The task was to set the biaxial strain in the (001) plane so that FeNiB (Ima2) had a maximum atomic spin moment of 1.853 μB, within 0.005 μB. Calculations with PBEsol in GPAW 26.7.0 answered it. We could run the calculations at 0, +1.2, +2.4 and +3.6 % and at no other settings.

We started at +3.6 %. The result was 1.916 μB.

The first run had used the setting at one end of the range. Its result was too high. Only settings on one side were left. The next was +1.2 %. It gave 1.855 μB. This was within the tolerance. The search stopped.